### Finding the right biaxial strain in the (001) plane for a target volume per atom of Ba2SeS (P4/mmm)

We want to find the biaxial strain in the (001) plane at which Ba2SeS (P4/mmm) has a volume per atom of 35.1 Å³, to within 0.1 Å³. The calculations use MACE-MPA-0+D3(BJ) in MACE 0.3.16. Keep in mind that the runs are limited to 0, +1.2, +2.4 and +3.6 %.

The first run, at 0 %, gives 34.4 Å³. The current value is too low. From physics, stretching a crystal usually gives it more volume, so the search moves on to +1.2 %. The result is 35.1 Å³. This lands close enough to 35.1 Å³, and we stop.